### Screening of crystals of two elements for a target band gap

Target: a band gap of 1.288 eV, within 0.200 eV. Candidates: 12 crystals of two elements. Method: HSE06@PBE in GPAW 26.7.0, one candidate per run. Geometry relaxation had been carried out with PBEsol and was not repeated here. The table below gives the mean atomic mass for each candidate.

```
candidate	mean atomic mass (u)
HfO2 (C2/m)	70.2
GaS (Pnnm)	50.9
Si5Ge (Pm)	35.5
Cs2Te3 (Cmc2_1)	129.7
GaSb (wurtzite)	95.7
AlSb (wurtzite)	74.4
BeTe (zinc blende)	68.3
K2S (antifluorite)	36.8
CO2 (P6_222)	14.7
SrSe2 (I4/mcm)	81.9
Cs3Sb (Fm-3m)	130.1
Zn3P2 (P4_2/nmc)	51.6
```

Among crystals of two elements, a higher mean atomic mass has mostly been found together with a smaller band gap in earlier results. This trend is used to select candidates.

The search starts with BeTe, which gives 2.574 eV. Too high. Moving to a higher mean atomic mass, the next run is SrSe2 (mean atomic mass 81.9 u), with a result of 1.369 eV. The result matches the target, which identifies this crystal as the one sought and ends the search.